We seek, among 15 point defects in crystals that contain cadmium, a crystal with a defect formation energy of 0.438 eV to within 0.100 eV. Each candidate is calculated in turn with PET-OMAD-S, using UPET 0.3.1. For each of the candidates, the maximum shift of a host atom has been determined in previous calculations. The values are as follows.

```
candidate    crystal structure                                                                  defect  max. shift of a host atom (Å)
ZnCdHg2S4                 Amm2                                       Li interstitial, cell of 33 atoms                          0.132
CdSe                 rock salt                                            Se vacancy, cell of 31 atoms                          0.103
Zn3CdHg3Te7                R3m                       Hg-on-Zn antisite (site 2 of 3), cell of 42 atoms                          0.177
MgZnCdO3                    Cm                                       Zn interstitial, cell of 37 atoms                          0.370
CdHgTeS                  P-4m2                                            Hg vacancy, cell of 31 atoms                          0.638
MgCdSeS                   Pmm2                                      S-on-Se antisite, cell of 32 atoms                          0.102
CdPbSeS                    R3m                                      Se-on-S antisite, cell of 28 atoms                          0.077
CdHg2Te3                  P3m1                                            Cd vacancy, cell of 23 atoms                          0.383
MgZnCdTe3                 P3m1                             Te vacancy (next to 4 Mg), cell of 47 atoms                          0.617
BaCdSnH2                  P3m1                                            Sn vacancy, cell of 39 atoms                          0.629
ScCd3                 P6_3/mmc                                            Sc vacancy, cell of 23 atoms                          0.100
CdSnTeSe                   R3m                                     Sn-on-Te antisite, cell of 28 atoms                          0.210
Zn3BeCd4Te8                 Pm                              Zn vacancy (site 1 of 3), cell of 31 atoms                          0.309
Cd2TeS                    P3m1  S vacancy, −0.75% biaxial strain in the (0001) plane, cell of 35 atoms                          1.022
CdCu2SiSe4                 I-4                                            Cd vacancy, cell of 31 atoms                          0.275
```

Among point defects in crystals that contain cadmium, a larger maximum shift of a host atom has mostly gone together with a higher defect formation energy in earlier results. The search makes use of this tendency.

1. The first candidate is the Se-on-S antisite in CdPbSeS, whose defect formation energy comes out as 0.090 eV.
2. As the last result is too low, we move to the Hg-on-Zn antisite in Zn3CdHg3Te7, whose maximum shift of a host atom is larger at 0.177 Å, and obtain 0.454 eV.

With this value inside the tolerance, the crystal in question has been found.